I searched 14 crystals that contain indium for a maximum zone-centre phonon frequency without LO shift of 74.4 cm⁻¹, allowing 10.0 cm⁻¹. The calculations were made with PBE in CP2K 2026.2, one candidate after another.

The table below lists the bulk modulus of each candidate, as known from earlier calculations.

| candidate | bulk modulus (GPa) |
|---|---|
| In2PN (P3m1) | 76.1 |
| GaIn2BiO6 (R3) | 130.1 |
| In2ICl (P4/mmm) | 15.7 |
| InSbAsN (P3m1) | 62.9 |
| GaInN2 (P-4m2) | 140.9 |
| In2SbP (P3m1) | 44.8 |
| AlGaInSb3 (P3m1) | 42.3 |
| LiInS2 (P3m1) | 32.2 |
| InN (rock salt) | 154.5 |
| Ti2InS4I (P4/mmm) | 52.8 |
| GaIn2AsN2 (Imm2) | 94.7 |
| Ga3InSb4 (P3m1) | 41.7 |
| GaInSb2 (P3m1) | 39.9 |
| AlInCu2 (P2/m) | 78.3 |

In earlier results for crystals that contain indium, the bulk moduli and maximum zone-centre phonon frequencies without LO shift mostly rise together, a higher bulk modulus going with a higher maximum zone-centre phonon frequency without LO shift. I used this when choosing among the candidates.

1. For Ga3InSb4, the first candidate, the result was 230.3 cm⁻¹.
2. The result being too high, the next candidate was LiInS2, which has a lower bulk modulus (32.2 GPa). It gave 396.9 cm⁻¹.
3. The result for LiInS2 moved away from the target, against the rule of thumb, so the bulk modulus is evidently not all that counts. I continued the search nonetheless. As the value was too high, I moved to In2ICl, whose bulk modulus of 15.7 GPa is lower. It gave 78.1 cm⁻¹.

At 78.1 cm⁻¹, In2ICl meets the target of 74.4 cm⁻¹, and no further runs were needed after three runs.